Which of 14 crystals that contain silicon has a shear modulus of 24.08 GPa, within 3.00 GPa? We calculate the shear modulus for one candidate at a time, with PET-OMAD-S in UPET.

Earlier calculations give the volume per atom of each candidate. The table lists them.

```
candidate           volume per atom (Å³)
SiGe2Pb (I-42d)                    25.78
WSiC2 (Pm)                         11.57
Pd4Si3Ge (R3)                      14.28
Hf4SiGe3S4 (I-42m)                 16.73
Ti2TaSi6 (C222)                    13.98
ScNbSi2 (Pmn2_1)                   16.13
Al3Ru4Si (Im-3m)                   12.84
Si5Sn3 (Pm)                        24.89
HfNbSiGe (Pmm2)                    16.96
HfTiSi2Ge2 (F222)                  15.67
SrAg2Si2 (I4/mmm)                  19.53
PdPtSi (Amm2)                      14.07
Si5Ge4Sn (R3m)                     22.34
Si3Ge5Pb2 (Imm2)                   24.78
```

The choice follows a trend from earlier results for crystals that contain silicon: a larger volume per atom mostly comes with a lower shear modulus.

Hf4SiGe3S4 goes first. It gives 76.42 GPa.

Too high. Si3Ge5Pb2 has a larger volume per atom, 24.78 Å³. Its result is 28.68 GPa.

A straight line through the two latest results points to a volume per atom near 25.56 Å³. The remaining candidate closest to this is SiGe2Pb (25.78 Å³). The calculation yields 26.91 GPa.

That matches the target of 24.08 GPa, and we stop here after three runs.